Among 12 crystals of four elements we look for a crystal whose mean nearest-neighbour distance is 2.60 Å to within 0.03 Å. Each candidate is calculated separately with PET-MAD-S 1.6, using UPET 0.3.1.

The following table gives the known mean atomic mass of every candidate.

\begin{tabular}{lrr}
\hline
candidate & structure & mean atomic mass (u) \\
\hline
CaCd2SbP & P3m1 & 84 \\
Zr3Ru2WSi3 & Amm2 & 83 \\
Zn6Te3Se2S & P31m & 80 \\
GaSb2AsP2 & P3m1 & 75 \\
TaNbCN & Imm2 & 75 \\
ZnSiSbAs & I2\_12\_12\_1 & 73 \\
ScPbBiTe4 & I-4m2 & 139 \\
ZnCd2SeS2 & P3m1 & 72 \\
YScIn2N4 & P3m1 & 52 \\
Sr3CaHg2Sn2 & P-4m2 & 118 \\
Zr3CoNi2Si3 & P3m1 & 59 \\
Rb2AgPdF6 & I4/mmm & 50 \\
\hline
\end{tabular}

For crystals of four elements, earlier results indicate that a higher mean atomic mass mostly goes with a larger mean nearest-neighbour distance. The search uses this relation.

For ZnSiSbAs, chosen first, the result is 2.47 Å. The last value is too low. Choosing a higher mean atomic mass leads to Zr3Ru2WSi3, with a mean atomic mass of 83 u, which gives 2.58 Å. This matches the target of 2.60 Å within the tolerance. The crystal sought has been found.